Mg (hcp): finding the pressure that gives a chosen lattice parameter a

The task is to find the pressure that gives Mg (hcp) a lattice parameter a of 3.139 Å, to within 0.002 Å. The lattice parameter a is calculated with LAK in VASP 6.6.1. Only the settings 0, 0.5, 1 and 2 GPa can be computed.

Starting at 0 GPa, we obtain 3.162 Å. The current value is too high. Since pressure usually shortens the lattice parameters, the setting should move accordingly. The next run uses 0.5 GPa. Its value is 3.150 Å. A linear estimate from the last two runs puts the target near 0.96 GPa. We run at 1 GPa, the closest available setting, and obtain 3.139 Å. The tolerance is satisfied. The search therefore ends.